# Strain along [0001] under uniaxial stress needed for a chosen density in ZrSi3GeSnN8 (R3m)

Question: at which strain along [0001] under uniaxial stress does the density of ZrSi3GeSnN8 (R3m) come to 5.47 g/cm³, within 0.01 g/cm³? I answer it with r2SCAN calculations in VASP 6.6.1. Only -1.2, 0, +1.2 and +2.4 % can be computed, so I stay with those.

The first run, at 0 %, gives 5.51 g/cm³. Current result: too high. Because stretching a crystal usually lowers its density, the next setting is +1.2 %. It gives 5.47 g/cm³. That is within the tolerance, so I stop here.